Among 11 crystals with the Heusler structure, we look for an elastic constant C44 of 56.7 GPa, with a tolerance of 3.0 GPa. The elastic constant C44 is calculated with SevenNet-0 in SevenNet, one crystal after another.

From earlier calculations, the candidates have the following mean nearest-neighbour distances.

| candidate | mean nearest-neighbour distance (Å) |
|---|---|
| ZnFeCo2 | 2.4794 |
| Mn2FeIr | 2.5635 |
| LiCo2Si | 2.3723 |
| InFeCo2 | 2.5840 |
| AlFeCo2 | 2.4701 |
| LiGa2Ir | 2.6427 |
| Li2InCd | 2.8964 |
| Mg2CdCu | 2.8754 |
| Fe2ReSi | 2.4656 |
| Ni2AuSn | 2.6874 |
| TiCo2Sn | 2.6370 |

Earlier results for crystals with the Heusler structure show that those with a larger mean nearest-neighbour distance mostly have a lower elastic constant C44. This guides the choice of candidates. For Li2InCd, the first candidate, the elastic constant C44 is 18.3 GPa. The result is below the target. Next is LiGa2Ir, with a smaller mean nearest-neighbour distance of 2.6427 Å, which gives 49.8 GPa. A linear estimate from the last two results places the target near a mean nearest-neighbour distance of 2.5871 Å. The closest remaining candidate is InFeCo2, with 2.5840 Å. It gives 55.7 GPa. So this is the crystal that matches the target of 56.7 GPa, and the search ends.